There are 12 candidates, all of them crystals that contain scandium. We want one with a maximum zone-centre phonon frequency without LO shift of 746.21 cm⁻¹, accurate to 20.00 cm⁻¹. The calculations use PET-MAD-S 1.6, run in UPET.

For each candidate, the volume per atom is known from earlier work. We list them here.

```
candidate   structure  volume per atom (Å³)
Sc2InB3N6        Amm2                 10.38
Sc3InN4         P-6m2                 13.66
Sc2CuAg          P4mm                 18.95
ScGa5N6          P3m1                 11.87
ScGa2In3N6         Cm                 13.92
K3ScCl4F2      I4/mmm                 35.85
Sc6GaBiC2      P4/mmm                 18.31
YSc2InN4         P4mm                 12.58
Y2ScNb           Pmm2                 25.98
Sc2Ga        P6_3/mmc                 20.31
Sc5AlN6          P31m                 12.79
ScNbSi2        Pmn2_1                 16.37
```

Among crystals that contain scandium, a larger volume per atom mostly goes with a lower maximum zone-centre phonon frequency without LO shift. This is known from earlier results. It helps us choose the next candidate.

A first calculation for Sc5AlN6 yields a maximum zone-centre phonon frequency without LO shift of 658.63 cm⁻¹. The last result lies below the target. We pick ScGa5N6, since its volume per atom of 11.87 Å³ is smaller. Its result is 738.25 cm⁻¹. This lies within the tolerance. The search therefore stops at this crystal.